Our question is simple to state: what thickness of a film with (010) faces brings the ionisation energy of Ga4SbAsP2 (Cm) to 5.62 eV, to within 0.01 eV? Calculations with HSE06@PBE in GPAW 26.7.0 will tell us. The geometry of each crystal comes from an earlier relaxation with PBEsol, a separate method. Runs are available at 4, 6, 8 and 10 Å and at no other settings.

Our starting point is 8 Å, which gives 5.36 eV. This falls short of the target. To find out which way to move, we make a second run at 6 Å, which gives 5.40 eV.

The last step went the right way but not far enough, so we go further, to 4 Å. This gives 5.62 eV. This is close enough: 4 Å gives 5.62 eV, so the target of 5.62 eV is met after three runs.